For TiTaNb5N7 (I4mm), a lattice parameter c of 30.986 Å is wanted, within 0.010 Å. The pressure that gives it is found from PW91 calculations in SIESTA 5.4.2. Runs are possible only at 0, 2, 4 and 8 GPa.

The starting point is 0 GPa. There, 31.281 Å is found.

The present value is too high. The side to search is set by a known relation: pressure usually shortens the lattice parameters. Accordingly 4 GPa is used. It yields 31.130 Å.

From a linear estimate, the target is expected near 7.8 GPa. So 8 GPa is used, as the closest setting. The result is 30.991 Å.

This is within the tolerance, and the search ends.